Tuning the maximum zone-centre phonon frequency without LO shift of WSe2 (P6_3/mmc) by biaxial strain in the (0001) plane

We searched for the biaxial strain in the (0001) plane that brings the maximum zone-centre phonon frequency without LO shift of WSe2 (P6_3/mmc) to 314.9 cm⁻¹ within 0.5 cm⁻¹, calculating each setting with LDA in VASP 6.6.1. Calculations are available only at -2, -1, 0, +1 and +2 %, so the answer is limited to these settings.

At 0 %, the starting point, the result is 310.4 cm⁻¹. Since the value is too low and one run cannot tell which way to go, we checked -1 % as well and found 312.9 cm⁻¹.

A linear estimate from the last two runs points to about -1.8 %. We used -2 %, as near to this as possible, and found 315.1 cm⁻¹. With this the target of 314.9 cm⁻¹ is met within the tolerance, and the search is complete.

All of these runs are collected in the following table in the order in which they were carried out.

```
strain (%),"max. phonon at Γ, no LO shift (cm⁻¹)"
0,310.4
-1,312.9
-2,315.1
```